# Which of the crystals that contain strontium reaches the wanted formation energy?

This report follows a search among 9 crystals that contain strontium. The target is a formation energy of -0.80 eV/atom within 0.10 eV/atom, and we calculate each candidate with r2SCAN in GPAW.

Below, we list the mean atomic mass of each candidate, available before the search.

```json
[
  {"candidate": "Sr2CuO3", "structure": "Immm", "mean atomic mass (u)": 47.8},
  {"candidate": "SrBi", "structure": "Cmcm", "mean atomic mass (u)": 148.3},
  {"candidate": "SrF2", "structure": "fluorite", "mean atomic mass (u)": 41.9},
  {"candidate": "BaSrMgTeO6", "structure": "F-43m", "mean atomic mass (u)": 47.3},
  {"candidate": "Sr3Sc2TiO9", "structure": "P-3m1", "mean atomic mass (u)": 36.3},
  {"candidate": "SrSn2PbO6", "structure": "Fm-3m", "mean atomic mass (u)": 62.8},
  {"candidate": "Sr2HfTiO6", "structure": "Amm2", "mean atomic mass (u)": 49.8},
  {"candidate": "SrAl2SnO6", "structure": "I-42m", "mean atomic mass (u)": 35.6},
  {"candidate": "Sr4MgZnN4", "structure": "Cmmm", "mean atomic mass (u)": 49.6}
]
```

The search relies on earlier results for crystals that contain strontium, in which a higher mean atomic mass mostly comes with a higher formation energy.

1. We start with BaSrMgTeO6, which gives -2.55 eV/atom.
2. To bring the value up, we take SrSn2PbO6, a crystal with a higher mean atomic mass of 62.8 u. The result is -2.01 eV/atom.
3. Too low. We therefore turn to SrBi, whose mean atomic mass is higher at 148.3 u, and obtain -0.86 eV/atom.

This is the crystal in question, and the search ends after three runs.